Runs with MACE-MPA-0 in MACE are used to find the strain along [110] under uniaxial stress at which InSb (zinc blende) reaches a mean nearest-neighbour distance of 2.8502 Å. A deviation of up to 0.0007 Å is accepted. The runs are limited to -2, -1, 0, +1 and +2 %.

First run: at 0 %, the value is 2.8628 Å. The value so far is too high. We know that stretching a crystal usually moves its atoms apart. This points to -2 % as the next setting. It gives 2.8501 Å. This is close enough to the target of 2.8502 Å. The search is complete. Exactly 2.8502 Å would fall at about -1.98 %, interpolated between the runs.